Among 9 crystals with the rock-salt structure, we look for one with a band gap of 4.542 eV, within 0.100 eV. The band gap is calculated with PBE+SOC using VASP, for one candidate after another.

The following table lists the candidates together with their mean atomic mass, which is already known.

| candidate | mean atomic mass (u) |
|---|---|
| HfB | 94.7 |
| MgO | 20.2 |
| MgSe | 51.6 |
| YBi | 148.9 |
| YSb | 105.3 |
| MgTe | 76.0 |
| GeTe | 100.1 |
| YP | 59.9 |
| MgS | 28.2 |

Since earlier results for crystals with the rock-salt structure show that a higher mean atomic mass mostly goes with a smaller band gap, we can use the mean atomic mass to guide the choice. The search starts with YBi, which gives 0.000 eV. As the value falls short of the target, a crystal with a lower mean atomic mass is chosen next. This is MgS, at 28.2 u, and the result is 2.720 eV. That is too low, so the next candidate should have a lower mean atomic mass: MgO, at 20.2 u. It gives 4.482 eV. This matches the target within the tolerance, so this crystal is the one we were looking for.